**Searching crystals of space group P1 that contain phosphorus for a target density**

To find a crystal among 11 crystals of space group P1 that contain phosphorus with a density of 4.49 g/cm³ to within 0.08 g/cm³, sequential PBE calculations were carried out in VASP. The mean atomic mass, already known for every candidate, is listed in the following table.

| candidate | mean atomic mass (u) |
|---|---|
| Al2Ga3P5 | 41.80 |
| CdP | 71.69 |
| AlInTl2B4Sb4P4 | 75.30 |
| AlGaInTlP4 | 67.48 |
| Ga3AsP2 | 57.67 |
| Be2SbP3 | 38.78 |
| AlGa2InB4P8 | 35.77 |
| P2Te | 63.18 |
| GaP2 | 43.89 |
| ZnInP | 70.39 |
| Ga2InP3 | 57.86 |

For crystals of space group P1 that contain phosphorus, earlier results indicated that the density was mostly higher when the mean atomic mass was higher. The choice of candidates followed this trend. The calculation for AlInTl2B4Sb4P4, the first candidate, yielded 5.36 g/cm³. As the result was too high, P2Te followed, with a lower mean atomic mass of 63.18 u. It gave 3.24 g/cm³. A linear estimate based on the last two results gave a mean atomic mass of about 70.33 u. The candidate ZnInP, with 70.39 u, was closest and resulted in 5.09 g/cm³. A linear estimate from the last two results indicated a mean atomic mass of about 68.05 u. The nearest remaining candidate, AlGaInTlP4 (67.48 u), yielded 4.70 g/cm³. The search terminated after four runs without identifying the wanted crystal. Its mean atomic mass was constrained by the results and the guiding rule to lie between 63.18 u and 67.48 u, yet the untried candidates all lay outside this range. The result closest to it was 4.70 g/cm³, obtained for AlGaInTlP4.